## The shear strain between [100] and [001] at which BaTiO3 (P4mm) reaches a target refractive index at 589 nm

To find the shear strain between [100] and [001] giving BaTiO3 (P4mm) a refractive index at 589 nm of 2.769 (tolerance 0.005), a series of PBEsol calculations was carried out in VASP 6.6.1. Runs can be carried out at 0, +1.8, +3.6 and +5.4 %, and nowhere in between.

At 0 %, the first calculation gives 2.877. With the first result too high at an end of the range, only one side of the settings was left to try. Setting +1.8 % came next and yielded 2.797. Continuing in the same direction, the next run at +5.4 % gives 2.768. This lies within the tolerance, so the search ends here.